# Matching a target work function within films that contain magnesium

Which of 8 films that contain magnesium reaches a work function of 3.865 eV? A deviation of up to 0.040 eV is accepted. The candidates are calculated one after the other, using PBEsol in SIESTA. Known values of the mean nearest-neighbour distance from earlier calculations are listed for all candidates.

<table>
<tr><th>candidate</th><th>crystal structure</th><th>film</th><th>mean nearest-neighbour distance (Å)</th></tr>
<tr><td>Mg3Zn2Cd(001)</td><td>–</td><td>14 Å, Cd at the surface</td><td>2.765</td></tr>
<tr><td>Mg3Au(0001)</td><td>–</td><td>8 Å, Mg at the surface</td><td>2.772</td></tr>
<tr><td>Mg2Zn3(10-10)</td><td>–</td><td>11 Å, Mg at the surface</td><td>2.586</td></tr>
<tr><td>La3Mg(111)</td><td>–</td><td>9 Å, La at the surface</td><td>3.490</td></tr>
<tr><td>Mg2Zn(001)</td><td>–</td><td>14 Å, Mg at the surface</td><td>2.759</td></tr>
<tr><td>Li2MgAu2Sn(10-10)</td><td>–</td><td>8 Å, Mg at the surface</td><td>2.770</td></tr>
<tr><td>MgPd(110)</td><td>CsCl type</td><td>11.3 Å</td><td>2.687</td></tr>
<tr><td>Mg7Au3Hg2(0001)</td><td>–</td><td>13 Å, Hg at the surface</td><td>2.723</td></tr>
</table>

For films that contain magnesium, earlier results link the mean nearest-neighbour distance to the work function. A larger mean nearest-neighbour distance mostly means a smaller work function. Candidates are chosen accordingly. First, Li2MgAu2Sn(10-10) is tried. Its work function is 3.518 eV. The value lies below the target. So the next candidate should have a smaller mean nearest-neighbour distance. MgPd(110) is chosen, at 2.687 Å. Its result is 3.843 eV. Its value meets the target of 3.865 eV within the tolerance. The search stops with this crystal.